## Finding a crystal with a set elastic constant C44 among crystals that contain indium

This search asks which of 11 crystals that contain indium has an elastic constant C44 of 53 GPa, within 2 GPa. We calculate the elastic constant C44 with SevenNet-0 in SevenNet, one candidate at a time. The table below shows the formation energy of each candidate, as found in earlier calculations.

| candidate | structure | formation energy (eV/atom) |
|---|---|---|
| Al2Ga3InP6 | P3m1 | −0.4513 |
| ScInSe2 | R3m | −1.1919 |
| ScInO3 | R32 | −2.5614 |
| ScAlIn2O6 | R3 | −2.3977 |
| Y3InN4 | R-3m | −1.2265 |
| GaInBAs3 | P3m1 | 0.0462 |
| In2TeS | R-3m | −0.3443 |
| In2Au | antifluorite | −0.2477 |
| MgZnIn4O8 | F-43m | −1.7280 |
| InAg2Au | P4/mmm | −0.1065 |
| LiInIr4O8 | F-43m | −0.7769 |

In earlier results, crystals that contain indium whose formation energy is higher mostly show an elastic constant C44 that is lower. The choice of candidates relies on this.

The search begins with ScInSe2, which gives 11 GPa.

Too low, so we choose ScInO3, whose formation energy is lower at −2.5614 eV/atom. Its result is 61 GPa.

The last two results, joined by a straight line, point to a formation energy of about −2.3423 eV/atom. Of the candidates left, ScAlIn2O6 lies closest with −2.3977 eV/atom. It gives 67 GPa.

The rule of thumb fails for ScAlIn2O6, whose result moves away from the target. Other factors besides the formation energy matter. To bring the value down, the next candidate is MgZnIn4O8, with a higher formation energy of −1.7280 eV/atom. It gives 58 GPa.

A linear estimate from the last two results places the target near a formation energy of −1.3559 eV/atom. The closest remaining candidate is Y3InN4, at −1.2265 eV/atom, which yields 54 GPa.

This crystal meets the target, and the search ends.